## Finding the biaxial strain in the (110) plane at which Al2Ni3Cu3 (P-4m2) has a desired volume per atom

Calculations with PBEsol in the unnamed code were used to locate the biaxial strain in the (110) plane at which the volume per atom of Al2Ni3Cu3 (P-4m2) came to 11.37 Å³, within 0.01 Å³. Only the settings -1.5, -1, -0.5 and 0 % were available for the calculations.

We started at −1.5 % and obtained 11.18 Å³.

Because stretching a crystal usually gives it more volume and the last result was too low, the search proceeded to −0.5 %. This run gave 11.31 Å³.

A straight line through the last two runs reached the target at about −0.04 %. The nearest available setting, 0 %, gave 11.37 Å³.

This value fell within the tolerance, so the search was concluded after three runs.